The question here is at which pressure the lattice parameter c of AlW2N3 (Immm) reaches 9.48 Å, within 0.01 Å, and we answer it with PET-MAD-S 1.6 calculations in UPET. Now, runs can be done at 0, 4, 8, 12 and 16 GPa, but not at any other setting.

The first run is at 0 GPa, and it comes out at 9.63 Å. What we have so far is too high. Physics helps here: pressure usually shortens the lattice parameters. Following that, the next setting is 4 GPa, and it gives 9.59 Å. From the last two runs, a straight line suggests about 15.0 GPa. So 16 GPa is next, being the nearest we have, and it comes out at 9.48 Å. So we have hit the target of 9.48 Å within the tolerance, and it took three runs in total.

If you want the whole sequence at a glance, every run so far is in the table below, in the order it was made.

```
pressure (GPa)	c (Å)
0	9.63
4	9.59
16	9.48
```